The goal is an in-plane stress of −4.921 GPa for PdPt3Si2Ge2 (Pm), give or take 0.500 GPa. The question is what biaxial strain in the (001) plane gets there. We use MACE-MPA-0 calculations in MACE to find out. Runs were possible at a fixed set of settings only. These were -2.4, -1.2, +1.2 and +2.4 %.

We start at −1.2 %. The result is −2.474 GPa. The current value is too high. Here the physics helps, since more stretching needs more tensile stress. The next setting is therefore −2.4 %. It gives −5.107 GPa. That meets the target of −4.921 GPa, so the search is over. To hit −4.921 GPa exactly, the setting would be roughly −2.32 %, judging by interpolation between the runs.